At which biaxial strain in the (11-20) plane does the volume per atom of Zr3Hf2O10 (R-3m) come to 11.22 Å³, within 0.03 Å³? This question is addressed by PBE calculations performed with VASP. No settings other than -1.5, 0, +1.5 and +3 % were included in the calculations.

The search begins at -1.5 %, where the value is 10.87 Å³. The present value is too low. Because stretching a crystal usually gives it more volume, the appropriate next setting is +1.5 %, and this yields 11.24 Å³. Agreement with 11.22 Å³ is thus achieved within the tolerance, concluding the search after two runs.